### Finding a target Young's modulus among crystals that contain indium

Which of these 11 crystals that contain indium has a Young's modulus of 32 GPa, within 7 GPa? Each candidate is calculated in turn, with MACE-MPA-0 in MACE 0.3.16. We start from known values. Earlier calculations give the following volume per atom for the candidates:

| candidate | volume per atom (Å³) |
|---|---|
| AlGaInN3 (P3m1) | 12.58 |
| AlInSe3 (C2/m) | 25.24 |
| In4PN3 (P-43m) | 18.01 |
| Sc6In2O (Fm-3m) | 20.43 |
| Cr3InN (Pm-3m) | 12.14 |
| Sc3AlGaInN6 (Cm) | 10.94 |
| AlGaInSb3 (P3m1) | 31.82 |
| AlGa3In4N8 (Pm) | 13.63 |
| InAgPt6 (P4/mmm) | 16.29 |
| In4Pd (Ccce) | 24.49 |
| SrInGe (Pnma) | 27.82 |

In crystals that contain indium, the Young's modulus is mostly lower where the volume per atom is larger. Earlier results show this, and we use it to choose.

The search begins with AlInSe3, whose Young's modulus is 46 GPa. Since the result is too high, the next candidate has a larger volume per atom. This is SrInGe, with 27.82 Å³. Its result: 31 GPa. The result is within the tolerance. The search ends with this crystal.